We wish to identify which of 11 crystals of space group P3m1 comes within 0.01 μB of a net spin moment per atom of 0.23 μB. Each candidate is calculated separately in GPAW with LDA. Earlier calculations have already given the volume per atom of every candidate. These values are collected in the following table.

| candidate | volume per atom (Å³) |
|---|---|
| Re2TeSeS2 | 18.8 |
| Al3CoNiIr | 12.0 |
| VSn4SeS9 | 20.8 |
| Ti2Cr2SiC3 | 10.0 |
| CaMn2BiSb | 23.4 |
| NiCu | 10.5 |
| Nb2Cr2SiC3 | 10.6 |
| NbVTeS3 | 18.8 |
| TaNbCrC3 | 9.9 |
| LaMn2BiSb | 24.4 |
| Zr2Cr2SiC3 | 11.5 |

Among crystals of space group P3m1, a larger volume per atom has mostly gone together with a smaller net spin moment per atom in earlier results. This helps us decide which candidate to try next.

1. To begin with, we calculate LaMn2BiSb and find a net spin moment per atom of 0.04 μB.
2. Since the value is too low, the next candidate should have a smaller volume per atom. We take Zr2Cr2SiC3 (11.5 Å³) and find 0.16 μB.
3. We are below the target, so we look for a smaller volume per atom. The choice falls on TaNbCrC3, with 9.9 Å³, which gives 0.23 μB.

Since the value lies within the tolerance, this is the crystal we set out to find. In total the search required three runs.